Search over pressure for a chosen minimum optical phonon frequency of WMoS4 (P-6m2)

Runs with PBE+D3(BJ) in VASP are used to find the pressure at which WMoS4 (P-6m2) reaches a minimum optical phonon frequency of 44 cm⁻¹. A deviation of up to 1 cm⁻¹ is accepted. Calculations are available only at 0, 2, 4 and 6 GPa.

The search starts at 6 GPa. The result is 49 cm⁻¹.

A value that is too high came from the first run. That run used a setting at the end of the range. The remaining candidates all lie on one side. 4 GPa comes next. The result is 45 cm⁻¹. This value is close enough to the target. The search is complete.